### Choice of strain along [100] under uniaxial stress for a target uniaxial stress in K2AgBi (Cmcm)

This entry determines, by PBE calculations in Quantum ESPRESSO, the strain along [100] under uniaxial stress at which K2AgBi (Cmcm) attains a uniaxial stress of 0.20 GPa within 0.05 GPa. Only the settings -1.5, -0.75, +0.75 and +1.5 % are open to calculation.

A first calculation at +1.5 % yields 0.43 GPa. So far the result is too high. It is known that more stretching needs more tensile stress. This points me to -0.75 %, and that run gives -0.24 GPa. Drawing a straight line through the two latest results, I expect the target at roughly +0.73 %. The nearest setting I can use is +0.75 %. It gives 0.22 GPa. The result falls inside the tolerance, and I stop the search at this point.